To find a crystal with an ionisation energy of 5.099 eV within 0.100 eV among 11 films with (110) faces, candidates are calculated one after another with PBEsol in the unnamed plane-wave code.

Values of the mean nearest-neighbour distance, known from earlier calculations, are given for each candidate in the table below.

```
candidate          crystal structure                     film  mean nearest-neighbour distance (Å)
Th5Si5Se4O16(110)                  –  13 Å, Se at the surface                                 1.85
PbSe(110)                          –   9 Å, Pb at the surface                                 2.85
Ga2GeTe(110)                   I-42d                   16.8 Å                                 2.50
MgZnO2(110)                   P4/mmm                    8.5 Å                                 2.11
WSiO4(110)                    I4_1md                    4.3 Å                                 1.73
GaBi(110)                zinc blende                    9.0 Å                                 2.73
ZnMoO4(110)                     P2/c                    7.2 Å                                 1.81
Mg2Ge(110)              antifluorite                   13.5 Å                                 2.73
HfNF(110)               half-Heusler                    9.1 Å                                 2.14
ZnTe(110)                zinc blende                   10.7 Å                                 2.59
SiO2(110)                     rutile                    8.9 Å                                 1.73
```

Among films with (110) faces, a larger mean nearest-neighbour distance mostly goes with a lower ionisation energy, according to earlier results. The search uses this trend to pick the next candidate.

1. Calculation starts with PbSe(110), whose ionisation energy comes out at 4.756 eV.
2. The next candidate, GaBi(110), has a smaller mean nearest-neighbour distance of 2.73 Å, chosen because the last result was too low. Its result is 4.054 eV.
3. With GaBi(110), the result moved the wrong way, a sign that the mean nearest-neighbour distance does not determine everything. The search proceeds nonetheless. A value that is too low calls for a smaller mean nearest-neighbour distance, so Ga2GeTe(110), whose mean nearest-neighbour distance is 2.50 Å, is calculated next, giving 4.563 eV.
4. From a linear estimate, the target should correspond to a mean nearest-neighbour distance of about 2.26 Å. Next is HfNF(110), whose mean nearest-neighbour distance of 2.14 Å is nearest to that, giving 5.040 eV.

This crystal is the one sought, which ends the search after four runs.